## Tuning the refractive index at 193 nm of Sc2Ge2O7 (C2/m) by pressure

The question here concerns Sc2Ge2O7 (C2/m): for what pressure is its refractive index at 193 nm equal to 2.45, within 0.01? I address it with PBEsol, as implemented in VASP. Calculations are available only at the following settings: 0, 3, 6 and 9 GPa.

At 0 GPa, the starting point, the result is 2.37. I began at one end of the range of settings, and the result there was too low. All remaining candidates lie on the opposite side, so the second run uses 6 GPa. It gives 2.55. Drawing a straight line through the two most recent points, I expect the target at about 2.7 GPa. The nearest setting I can use is 3 GPa, giving 2.45. That is close enough to 2.45, and the search is complete.